In this example we had 13 crystals that contain oxygen and wanted to find one with a shear modulus of 13 GPa, within 3 GPa. We calculated the shear modulus with PBE in the unnamed code, one candidate at a time. Before starting, we collected the formation energy of every candidate from earlier calculations, as shown in the following table.

```
candidate         structure  formation energy (eV/atom)
GeSn3O8                P2/m                     -1.5742
LiInTeO                Pmm2                     -0.9327
BaSnSeO2             P4/mmm                     -1.4400
GaInO3                 C2/m                     -1.6958
PbTiO3     cubic perovskite                     -2.2729
InAu3O2                Pmma                     -0.0998
Sr2TiPbO6            P4/mmm                     -2.3117
YGaIn2O6              P-6m2                     -1.9928
ZnCdGe2O6                R3                     -1.4590
Cu2SiO3              Cmc2_1                     -1.4392
Ti4SN4O                  Cm                     -1.5312
Ca4BiAsO               I4mm                     -1.6146
NbSiO4                 Cmmm                     -2.5228
```

Our choice was guided by earlier results for crystals that contain oxygen. In those, a higher formation energy had mostly come with a lower shear modulus.

The search started with Ti4SN4O. The calculation gave 26 GPa. Too high. We moved to a crystal with a higher formation energy and chose Cu2SiO3, at -1.4392 eV/atom. Its result was 17 GPa. The result was above the target. We therefore picked LiInTeO, with a higher formation energy of -0.9327 eV/atom, and got 13 GPa. That was close enough, and we had found the crystal we were after.